**Finding the biaxial strain in the (0001) plane at which In2AsP (R3m) reaches a target density**

The task is to find the biaxial strain in the (0001) plane at which In2AsP (R3m) has a density of 4.89 g/cm³, to within 0.01 g/cm³. Calculations with PBE, performed in CP2K 2026.2, provide the answer. Calculations can be carried out only at the following settings: -2, -1, 0, +1 and +2 %.

At 0 %, the calculation yields 4.93 g/cm³.

Because the current value is too high and stretching a crystal usually lowers its density, the setting is moved accordingly. The run at +1 % gives 4.86 g/cm³.

The settings 0 % and +1 % are neighbours, and the target of 4.89 g/cm³ lies between their results, but neither result is within the tolerance. The closer of the two is +1 %, with 4.86 g/cm³. A straight line between the two results reaches the target at about +0.6 %.